# How the biaxial strain in the (001) plane sets the maximum zone-centre phonon frequency without LO shift of Li2PbAsN (P4/mmm)

For Li2PbAsN (P4/mmm), we look for the biaxial strain in the (001) plane that brings the maximum zone-centre phonon frequency without LO shift to 518 cm⁻¹, allowing a tolerance of 2 cm⁻¹. Each run is a MACE-MPA-0 calculation in MACE 0.3.16. Calculations can be run only at the settings -1, -0.5, 0, +0.5 and +1 %.

We start with 0 % and obtain 491 cm⁻¹.

The value is below the target. With only one run we cannot yet tell the direction, so we try -1 % next, which gives 517 cm⁻¹.

This is within the tolerance, so the search ends here.